**Picking one of the crystals that contain titanium by its formation energy**

The task: among 11 crystals that contain titanium, find one whose formation energy is -0.57 eV/atom, within 0.10 eV/atom. We run SevenNet-l3i5 in SevenNet for one crystal at a time.

From earlier calculations, each candidate has a known mean nearest-neighbour distance. The table collects them.

```
candidate,structure,mean nearest-neighbour distance (Å)
TiCuRu2,P4/mmm,2.63
HfTiNb3Ru5,Pm,2.69
TiAl3,I4/mmm,2.71
HfTiNb2C4,C2/m,2.22
Ti2Co2NiSi4,P3m1,2.35
Zr2TiSiO8,I-4m2,1.80
TiAl3N4,Pm-3m,2.07
SrHfTiPbO6,I-4,2.13
TiSi2,Cmcm,2.51
KYTi2O6,Amm2,2.02
Sr2ZrTiO6,Fm-3m,2.16
```

Among crystals that contain titanium, a larger mean nearest-neighbour distance mostly goes with a higher formation energy, according to earlier results. That helps us pick the next candidate. We start with TiCuRu2. The result is -0.32 eV/atom. This is too high, so we go to a crystal with a smaller mean nearest-neighbour distance. That is TiSi2, with 2.51 Å. Its result is -0.58 eV/atom. The search is over after two runs: this crystal is the one we were looking for.